**Screening crystals that contain tantalum for a target density**

Sought is the one among 13 crystals that contain tantalum whose density equals 6.57 g/cm³ within 0.30 g/cm³. Each candidate is calculated in turn with PBEsol using VASP. Below, each candidate appears with its known mean atomic mass.

| candidate | structure | mean atomic mass (u) |
|---|---|---|
| TaNb2VO8 | Pm | 45 |
| Ta2N3 | Pnma | 81 |
| SrTaP2Cl | Ima2 | 73 |
| TaCu | Cmcm | 122 |
| Ta2CrWP4 | P3m1 | 90 |
| TaPtSi4 | Amm2 | 81 |
| TiTaAlC | P6_3mc | 67 |
| TaCo3 | I4/mmm | 89 |
| TaSi | Cmmm | 105 |
| TaNbAg2O6 | R32 | 59 |
| ZrTa3Si4C8 | I-4m2 | 53 |
| TaPd5 | F-43m | 119 |
| TaInSeS | Pmc2_1 | 102 |

In earlier results for crystals that contain tantalum, those with a higher mean atomic mass were mostly the ones with a higher density. This is used to pick the next candidate.

1. The search begins with Ta2CrWP4, which gives 10.47 g/cm³.
2. With the value above the target, ZrTa3Si4C8 is tried next for its lower mean atomic mass of 53 u. The result is 7.01 g/cm³.
3. The last two results, joined by a straight line, point to a mean atomic mass of about 48 u. Taking TaNb2VO8 (45 u), the closest remaining, gives 6.68 g/cm³.

This is the crystal that was looked for, and the search ends here.